We seek the biaxial strain in the (111) plane at which CaTi4Cu3O12 (Im-3) has a strain normal to the plane of 1.3 %, within 0.1 %. The calculations use PBEsol in VASP 6.6.1. The search is limited to the settings -1.5, -0.75, +0.75 and +1.5 %.

At +0.75 %, the first run yields -0.7 %. The value so far is too low. We know that a crystal that is stretched in a plane usually gets thinner across it. The next setting is therefore -0.75 %. It gives 0.7 %. From the last two runs, a straight line gives about -1.39 %. We take -1.5 %, the nearest setting. It returns 1.3 %. This matches the target of 1.3 % within the tolerance. The search ends after three runs.